## Adjusting the thickness of a film with (100) faces to set the density of states near the Fermi level of WMoSi2Ge2 (C2/m)

Calculations with PBE in VASP were made to find at which thickness of a film with (100) faces the density of states near the Fermi level of WMoSi2Ge2 (C2/m) would come to 0.657 states/eV per atom, with a tolerance of 0.020 states/eV per atom. Only the settings 4, 8.1, 12.1 and 16.2 Å were open to calculation.

Starting at 12.1 Å, the calculation gave 0.606 states/eV per atom. As the result lay below the target and the direction was not yet known, a second run was made at 4 Å. This gave 1.039 states/eV per atom.

The runs at 4 Å and 12.1 Å enclosed the target. The next setting, 8.1 Å, was taken from between them and gave 0.660 states/eV per atom. The result was therefore close enough to the target of 0.657 states/eV per atom, and no further runs were made.